Candidates: 12 crystals of space group P6_3/mmc. Target density 7.066 g/cm³ ± 0.200 g/cm³. One calculation per candidate, PBEsol, VASP 6.6.1. Listed below: candidates and mean atomic mass (known beforehand).

```
candidate	mean atomic mass (u)
SbSe2	93
V2AlC	35
Re2C	128
BiTe	168
La	139
BaH2	46
Ge2Sn	88
HgTe	164
MoS2	53
AlCu3	54
Ba	137
H	1
```

Among crystals of space group P6_3/mmc, those with a higher mean atomic mass have mostly had a higher density in earlier results, so the search uses mean atomic mass as a guide.

MoS2 first. Result 4.955 g/cm³.

Below target, so higher mean atomic mass next: Ge2Sn, mean atomic mass 88 u, gives 6.941 g/cm³.

Accepted as the crystal looked for. Total: two runs.